Searching crystals that contain copper for a target mean nearest-neighbour distance

The goal is a mean nearest-neighbour distance of 2.3186 Å, within 0.0200 Å, among 12 crystals that contain copper. We calculate candidates one by one with MS-B86bl in VASP 6.6.1.

The table lists the mean atomic mass of each candidate, which is already known.

```
candidate	structure	mean atomic mass (u)
TiAlCuPt	F-43m	83
TiAlCuIr	F-43m	83
GaCuSeS	Cc	61
Ca2CuO3	Immm	32
Nb3Cu4	I4/mmm	76
AlNiCuIr	Pmmm	85
GaCuS2	I-42d	49
Ga2Cu2Se3S	C2	67
Ta3Cu4	I4/mmm	114
Cu3AsS4	P-43m	49
TiAlNiCu	F-43m	49
Ba2CuO3	Immm	64
```

For crystals that contain copper, earlier results link a higher mean atomic mass to a larger mean nearest-neighbour distance in most cases, and we pick candidates accordingly. First comes Ca2CuO3, with a result of 2.0738 Å. Too low, so we pick GaCuSeS, with a higher mean atomic mass of 61 u, and get 2.3324 Å. That makes this crystal the one we want, and we stop here.